We are looking for a crystal among 9 point defects in crystals that contain titanium whose change in volume per atom is 1.82 %, to within 0.10 %. Each candidate is calculated with rev-vdW-DF2 in Quantum ESPRESSO, one after the other.

The table below lists the distance to the site's neighbours of each candidate, taken from earlier calculations.

```
candidate	crystal structure	defect	mean distance to neighbours (Å)
TiTeSe	P-6m2	25% Nb	2.635
TiSn2Se6	P-3m1	16.7% P	2.521
TiMo3Te5Se3	P3m1	Bi-doped, cell of 36 atoms	2.901
TiTe2	CdI2 type	25% Bi, −1.6% biaxial strain in the (0001) plane	2.977
ZrTiPt2Te8	P2/m	6.25% Bi	2.792
TiCl3	P6_3/mcm	Ru-doped, cell of 24 atoms	2.384
TiSe2	CdI2 type	La-doped, cell of 27 atoms	2.896
HfTiTe2Se2	Pm	Sb-doped, cell of 24 atoms	2.882
TiMoS4	P-6m2	11.1% Nb	2.443
```

Earlier results for point defects in crystals that contain titanium show that those with a larger distance to the site's neighbours mostly have a larger change in volume per atom. We use this to guide the choice of candidates.

A first run for Sb-doped HfTiTe2Se2 yields -0.83 %. Too low. We therefore moved to a larger distance to the site's neighbours and took TiTe2 with 25% Bi, with 2.977 Å. It yields 1.85 %. This is within the tolerance, so this crystal is the one sought.